Using r2SCAN in VASP 6.6.1, we will search for the biaxial strain in the (11-20) plane at which the density of TiMo3N4 (P-6m2) comes to 7.8 g/cm³, allowing a deviation of 0.1 g/cm³. You cannot pick any value you like here. Runs are possible at 0, +1, +2 and +3 %, and at no other settings.

At 0 %, the first run comes out at 8.2 g/cm³. So far the value is too high. Since stretching a crystal usually lowers its density, the next setting should lie on the side this points to, so we try +1 %. It gives 8.1 g/cm³.

The last step went the right way but not far enough, so we go further, to +2 %. This gives 8.0 g/cm³. Since the last step helped but did not go far enough, we continue to +3 %, which yields 7.8 g/cm³. We are now within the tolerance, which ends the search after four runs.